For SiO2 (rutile), the biaxial strain in the (001) plane was sought at which the in-plane stress equals 10.5 GPa to within 1.0 GPa, using UPET 0.3.1 with PET-OMat-S. Of all conceivable settings, runs are possible only at -3, -1.5, +1.5 and +3 %.

An initial calculation at -1.5 % resulted in -7.4 GPa. It is known that more stretching needs more tensile stress. Because the current value is too low, +1.5 % was chosen next, and it yielded 6.1 GPa. A straight line through the last two runs reaches the target at about +2.5 %. The nearest available setting, +3 %, gave 11.0 GPa. With this result inside the tolerance, the search was concluded after three runs.

All runs described above are listed in the following table in the order in which they were carried out.

<table>
<tr><th>strain (%)</th><th>in-plane stress (GPa)</th></tr>
<tr><td>-1.5</td><td>-7.4</td></tr>
<tr><td>1.5</td><td>6.1</td></tr>
<tr><td>3</td><td>11.0</td></tr>
</table>